# Finding the biaxial strain in the (0001) plane at which Mg8TeSe3S4 (P3m1) reaches a target band gap

The goal is a band gap of 0.927 eV for Mg8TeSe3S4 (P3m1), within 0.009 eV, by adjusting the biaxial strain in the (0001) plane. The runs below were done with LDA in CP2K 2026.2. Before these calculations, the structures had been relaxed with a different method, PBE. Of all the settings one might want, only 0, +0.75, +1.5 and +2.25 % can actually be computed.

The first calculation is at 0 % and yields 0.909 eV. The first run used a setting at one end of the range, and its value came out too low. That leaves only the settings on one side, so the next run uses +0.75 %. It gives 0.956 eV. The search ends without a match. Settings 0 % and +0.75 % are neighbours, and their results bracket 0.927 eV, yet both fall outside the tolerance. Of the two, 0 % comes closest at 0.909 eV. Interpolating linearly between them puts the target at roughly +0.29 %.